At which strain along [010] under uniaxial stress does the density of AlGa3O6 (Cm) reach 5.438 g/cm³, within 0.006 g/cm³? I answer this with PET-MAD-S 1.6+D3(BJ) calculations in UPET 0.3.1. The workflow only runs at a fixed set of settings, so I can choose among -2, -1, 0, +1 and +2 % and no other values.

The run at 0 % comes first and gives 5.463 g/cm³. The value so far is too high. Since stretching a crystal usually lowers its density, I moved to +1 %, which gave 5.435 g/cm³. The search is complete after two runs, as the result falls within the tolerance. Between the runs, the value would pass exactly 5.438 g/cm³ near +0.89 %.